Screening crystals of space group R-3m for a given maximum zone-centre phonon frequency without LO shift

Using MACE 0.3.16 with MACE-MPA-0, we calculate the maximum zone-centre phonon frequency without LO shift of 11 crystals of space group R-3m one at a time until one comes within 20 cm⁻¹ of 678 cm⁻¹. The table below summarizes what earlier calculations give for the volume per atom of each candidate.

```
candidate,volume per atom (Å³)
ErNbO2,12.281
Zn4SnS5,18.003
EuZnS2,20.951
HfSn3S8,23.954
Fe2Ni3,11.336
ScSb5O12,13.768
Ga3AlN4,9.374
TaNbCo4,12.766
Ta3Sb2,20.625
SnPb,29.855
MgAg,19.025
```

Looking at earlier results for crystals of space group R-3m, a larger volume per atom usually comes with a lower maximum zone-centre phonon frequency without LO shift. The search makes use of this.

Our first calculation, for Ta3Sb2, yields 168 cm⁻¹.

The value falls short, so we move to Ga3AlN4, with a smaller volume per atom of 9.374 Å³, and obtain 675 cm⁻¹.

This is the crystal we were looking for, so the search stops here.